# TaSbO5 (Cmmm): density against pressure

This run series determines the pressure at which the density of TaSbO5 (Cmmm) reaches 5.265 g/cm³, within 0.050 g/cm³. Each run is a PBEsol calculation in SIESTA. Runs are possible only at the following settings: 0, 5, 10 and 20 GPa.

A first calculation is made at 0 GPa. It returns 4.823 g/cm³. The current value is too low. It is known that pressure raises the density. The search therefore moves to 5 GPa, which gives 5.035 g/cm³.

A linear estimate from the last two runs puts the target near 10.4 GPa. The closest setting that can be used is 10 GPa. It gives 5.250 g/cm³. This value lies within the tolerance. The search is complete after three runs.

The table below lists all runs described above, in the order in which they were made.

\begin{tabular}{lr}
\hline
pressure (GPa) & density (g/cm³) \\
\hline
0 & 4.823 \\
5 & 5.035 \\
10 & 5.250 \\
\hline
\end{tabular}